### Target minimum direct gap search in films that contain bromine

Goal: among 15 films that contain bromine, find one with a minimum direct gap of 1.67 eV within 0.10 eV. Each candidate is calculated in turn with PBEsol using GPAW.

From earlier calculations, each candidate has a known mean nearest-neighbour distance:

| candidate | crystal structure | film | mean nearest-neighbour distance (Å) |
|---|---|---|---|
| PbBr2(100) | rutile | 17.6 Å | 2.9282 |
| Cd3Br4F2(100) | I4/mmm | 4.0 Å | 2.3735 |
| LiAg2Br3(100) | Cmmm | 8.4 Å | 2.7575 |
| CaBr2(001) | Pnnm | 10.8 Å | 2.8021 |
| RbBr(110) | rock salt | 14.5 Å | 3.3587 |
| Ge4Br(111) | – | 13 Å, H-capped, Br at the surface | 2.4020 |
| CsCdBr3(10-10) | P6_3/mmc | 13.2 Å | 2.9387 |
| CsBr(001) | rock salt | 14.4 Å | 3.5634 |
| Cs3I2Br(100) | Cmmm | 6.3 Å | 3.7119 |
| Cs2SnBr6(111) | Fm-3m | 6.2 Å | 2.8569 |
| TlSbPBr(11-20) | R3m | 7.9 Å | 2.7159 |
| Cs2RbBr3(001) | – | 10 Å, Cs at the surface | 3.4223 |
| Cs5Br4Cl(100) | I4/m | 5.6 Å | 3.4182 |
| In2IBr(010) | Amm2 | 4.6 Å | 3.0096 |
| CsBrF(110) | I4/mmm | 6.1 Å | 2.5688 |

For films that contain bromine, a larger mean nearest-neighbour distance has mostly gone with a larger minimum direct gap in earlier results. The choice is guided by that.

The first candidate is RbBr(110), and its minimum direct gap comes out as 3.79 eV. Since the result exceeds the target, TlSbPBr(11-20) follows, with a smaller mean nearest-neighbour distance of 2.7159 Å, and yields 1.18 eV. Drawing a straight line through the last two points suggests a mean nearest-neighbour distance of roughly 2.8366 Å, so Cs2SnBr6(111) (2.8569 Å) is next. It gives 1.79 eV. From the last two results, a straight line points to a mean nearest-neighbour distance near 2.8292 Å. Running CaBr2(001), at 2.8021 Å, gives 4.37 eV. The result for CaBr2(001) moved away from the target, against the rule of thumb, so mean nearest-neighbour distance is not all that counts. The search goes on. Since the result exceeds the target, LiAg2Br3(100) follows, with a smaller mean nearest-neighbour distance of 2.7575 Å, and yields 1.74 eV. That matches the target of 1.67 eV, so this is the crystal the search was looking for. Total: five runs.